The question is which pressure gives WMo (Cmme) a lattice parameter c of 8.8424 Å, to within 0.0050 Å. I answered it with PBEsol calculations in VASP 6.6.1. Runs are only available at 0, 3, 6 and 12 GPa.

Starting at 0 GPa: 8.9002 Å. Since pressure usually shortens the lattice parameters and the value so far is too high, 6 GPa is the next setting to try. It gives 8.8437 Å. That is close enough, so the search stops after two runs.